The objective is a uniaxial stress of 2.11 GPa for MgZnO2 (R-3m), to within 0.50 GPa, by adjusting the strain along [1-100] under uniaxial stress. Each run is an LDA calculation in SIESTA. Calculations are available only at the following settings: -1.6, -0.8, +0.8 and +1.6 %.

The first run, at +1.6 %, gives 4.50 GPa.

At this stage the result is too high. It is known that more stretching needs more tensile stress. The search therefore moves to -0.8 %, where the value is -2.34 GPa.

Drawing a straight line through the two most recent results gives an estimate of about +0.76 %. At +0.8 %, the nearest setting available, the value is 2.33 GPa.

This meets the tolerance, and the search is complete after three runs.